Finding the pressure for a set volume per atom in CuPt (R-3m)

Here, MEAM calculations in LAMMPS locate the pressure that gives CuPt (R-3m) a volume per atom of 13.60 Å³ to within 0.02 Å³. Runs are possible at 0, 1.5, 3 and 6 GPa only.

The initial setting is 1.5 GPa, and the result is 13.71 Å³.

So far the result is too high, and pressure lowers the volume per atom. The next run therefore uses 3 GPa and yields 13.61 Å³. With this result inside the tolerance, the search concludes after two runs.